The question: which of 12 films with (11-20) faces that contain selenium has an ionisation energy of 5.840 eV, within 0.060 eV? The ionisation energy is calculated with LAK in VASP 6.6.1, one candidate at a time. The geometries come from an earlier relaxation with r2SCAN.

For each candidate, earlier calculations provide the band gap. These values are collected below.

| candidate | crystal structure | film | band gap (eV) |
|---|---|---|---|
| NaInSe2(11-20) | R-3m | 9.9 Å | 1.680 |
| Pb3Se2S(11-20) | P-3m1 | 8.5 Å | 1.579 |
| CdHgSeS(11-20) | P3m1 | 8.5 Å | 1.675 |
| Sn2TeSe(11-20) | R-3m | 4.3 Å | 1.246 |
| GeSnTeSe(11-20) | R3m | 4.2 Å | 1.074 |
| Ge2SnTe2Se(11-20) | P3m1 | 6.3 Å | 0.839 |
| MgCdSe2(11-20) | R-3m | 7.9 Å | 1.124 |
| ZnHgSe2(11-20) | P3m1 | 8.3 Å | 1.695 |
| ZnHgSeS(11-20) | P3m1 | 8.1 Å | 1.906 |
| Be4CdSe2S3(11-20) | R3m | 7.2 Å | 3.237 |
| ZnHgTeSe(11-20) | P3m1 | 4.3 Å | 2.247 |
| Cd2TeSe(11-20) | P3m1 | 8.9 Å | 2.005 |

Among films with (11-20) faces that contain selenium, a larger band gap mostly goes with a higher ionisation energy. Earlier results show this. It guides which candidate to try next. The search begins with NaInSe2(11-20), which gives 5.243 eV. Too low. The next choice is ZnHgTeSe(11-20), whose band gap is larger, at 2.247 eV. Its result is 5.802 eV. The target was 5.840 eV. This crystal meets it, so the search stops here.